Using PBEsol in Quantum ESPRESSO 7.5, the density of states near the Fermi level of 11 films that contain titanium is calculated one candidate at a time until one lies within 0.03 states/eV per atom of 0.89 states/eV per atom.

The table below lists the mean nearest-neighbour distance of each candidate from earlier calculations.

```
candidate,crystal structure,film,mean nearest-neighbour distance (Å)
Ti2CN(100),Pmmn,7.5 Å,2.036
HfTiCuRu(110),P4mm,6.6 Å,2.585
TiMo2(010),P2_1/m,6.6 Å,2.635
TiAg(110),P4/nmm,8.1 Å,2.768
HfTiN(100),Cmmm,3.5 Å,2.093
Ti2NbAl3(10-10),P-3m1,15.6 Å,2.653
TiAlN2(11-20),R-3m,7.2 Å,1.988
TiIrSi2(010),–,"9 Å, Si at the surface",2.385
Ti2NbN3(110),I4/mmm,4.3 Å,2.081
Zr2TiN3(10-10),P-3m1,8.2 Å,2.082
Ti4NbN5(001),Immm,7.5 Å,2.007
```

The choice is guided by earlier results for films that contain titanium, in which a larger mean nearest-neighbour distance mostly coincides with a higher density of states near the Fermi level.

1. The search begins with Ti4NbN5(001). Its density of states near the Fermi level is 0.57 states/eV per atom.
2. The result falls short of the target. The next candidate therefore has a larger mean nearest-neighbour distance: TiIrSi2(010) (2.385 Å), which gives 0.70 states/eV per atom.
3. The value is too low, so we turn to TiMo2(010), whose mean nearest-neighbour distance is larger at 2.635 Å. Its result is 1.09 states/eV per atom.
4. From a straight line through the two latest results, the target corresponds to a mean nearest-neighbour distance of roughly 2.507 Å. Among the remaining crystals, HfTiCuRu(110) (2.585 Å) is closest. Its result is 0.89 states/eV per atom.

This result lies within the tolerance, so this crystal is the one looked for.